Which of 10 crystals that contain germanium has a minimum direct gap of 0.348 eV, within 0.040 eV? The minimum direct gap is calculated for one candidate at a time with r2SCAN in GPAW. Before these calculations, all structures were relaxed with r2SCAN+rVV10. The table below lists the mean atomic mass already known for each candidate.

```
candidate   structure  mean atomic mass (u)
GeSn2Se3S3         Cm                 71.46
GeS              Pnma                 52.34
GeSe             Pnma                 75.80
ZnGe2H6        P2_1/c                 24.08
Sc2Ge2Se5       P-3m1                 70.00
GeTe             Pnma                100.11
Ge4Te3Se           Pm                 94.04
Ge2SeS         Pmn2_1                 64.07
Ge2Bi2Se5       P-3m1                106.45
Ge2Sb2Se5       P-3m1                 87.07
```

The choice follows a trend seen in earlier results for crystals that contain germanium: where the mean atomic mass is higher, the minimum direct gap is mostly smaller. Starting with GeS gives a minimum direct gap of 1.272 eV. Since the value is above the target, a candidate with a higher mean atomic mass follows: GeSe, at 75.80 u. Result: 1.034 eV. To bring the value down, Ge4Te3Se is taken next, with a higher mean atomic mass of 94.04 u. It gives 0.512 eV. A linear estimate from the last two results gives a mean atomic mass of about 99.77 u. The closest remaining candidate is GeTe (100.11 u), which yields 0.364 eV. This crystal meets the criterion, so no further candidates are checked.